### Searching among crystals that contain strontium for a target elastic constant C11

Which of 9 crystals that contain strontium has an elastic constant C11 of 170.10 GPa, within 9.00 GPa, is settled here by calculating the candidates one after another with PET-OMat-S in UPET. For each candidate, the volume per atom is already known from earlier calculations and is given in the following table.

```
candidate,structure,volume per atom (Å³)
BaSrHf2O6,Fm-3m,14.506
Sr3AlN3,P6_3/m,19.566
SrGaCO2,P4/mmm,13.415
SrMgGe,P-6m2,28.531
Sr2VGaO6,P4/mmm,11.996
SrCd3O4,Pm-3m,14.655
BaSrMn2O6,P-6m2,13.761
CsSrI3,cubic perovskite,54.372
Cs5Sr2Bi3,I4/mmm,53.067
```

As earlier results for crystals that contain strontium show, those with a larger volume per atom tend to have a lower elastic constant C11, which serves as a guide in choosing candidates.

The first candidate is BaSrHf2O6, with an elastic constant C11 of 321.24 GPa. Since the value is too high, a crystal with a larger volume per atom is chosen next. This is SrMgGe, with 28.531 Å³, and it gives 78.40 GPa. According to a linear estimate from the last two results, the target lies at a volume per atom of about 23.235 Å³. Among those left, Sr3AlN3 is nearest (19.566 Å³) and gives 93.72 GPa. To bring the value up, the next candidate is SrCd3O4, whose volume per atom is smaller at 14.655 Å³. The result is 175.47 GPa. With this result inside the tolerance, the search among crystals ends after four runs.